The question here is which of 11 crystals that contain aluminium has a band gap of 1.794 eV, within 0.200 eV. The band gap is calculated with rSCAN in VASP, one candidate at a time. The crystal structures had been relaxed beforehand with PBE. We already know the mean atomic mass of every candidate, as the table below shows.

| candidate | structure | mean atomic mass (u) |
|---|---|---|
| Al2Ga2SiO8 | C2/m | 26.88 |
| Zr2HfAl | Heusler | 96.98 |
| MgAl4CdO8 | F-43m | 26.62 |
| La2AlRuO6 | R-3 | 50.19 |
| LaLuAl2O6 | P4/mmm | 46.38 |
| TiAlCoAg | P4mm | 60.41 |
| GaAl3N4 | P3m1 | 25.84 |
| InAlN2 | Pmn2_1 | 42.45 |
| Al2AsP | R3m | 39.96 |
| AlAgO2 | R-3m | 41.71 |
| NaAlH4 | I-4m2 | 9.00 |

Earlier results help here. Among crystals that contain aluminium, those whose mean atomic mass is higher mostly have a band gap that is smaller, and this guides the choice.

We begin with Al2Ga2SiO8, which gives 3.785 eV.

The result is too high. Following the rule of thumb, we pick La2AlRuO6, which has a higher mean atomic mass of 50.19 u, and obtain 0.000 eV.

Joining the two most recent results by a straight line, the target should lie at a mean atomic mass of roughly 39.14 u. We therefore try Al2AsP (39.96 u) and obtain 1.738 eV.

It matches the target of 1.794 eV, and the search stops with this crystal.